# Finding the biaxial strain in the (0001) plane that gives Hf3Se2S4 (P-3m1) a chosen minimum direct gap

We want the minimum direct gap of Hf3Se2S4 (P-3m1) at 1.23 eV, within 0.01 eV. Calculations with r2SCAN in GPAW tell us which biaxial strain in the (0001) plane achieves this. PBE+D3(BJ) supplies the relaxed structures on which these calculations rest. We restrict the search to -1, 0, +1 and +2 %, since these are the only settings at which a run is possible.

A first calculation at +2 % gives 1.35 eV. Our first choice is the setting at one end of the range, and the result is too high. Only one side is left to search. We continue with 0 %, which gives 1.23 eV. With this value inside the tolerance, the search is complete after two runs.